Using Quantum ESPRESSO with PBE, we search for the share of S replaced by I that gives SnPb3S4 (P4/mmm) a lattice parameter a of 4.40 Å, accepting any result within 0.01 Å of this value. The setup permits computations at 0, 6.25, 12.5 and 25 %, and no further settings are included in the series.

The search opens with a run at 12.5 %, which gives 4.32 Å.

The first value is below the target, and to learn which direction to take, we perform a second run at 25 %, where the result is 4.40 Å. Since this falls inside the tolerance, the search ends, after two runs in total.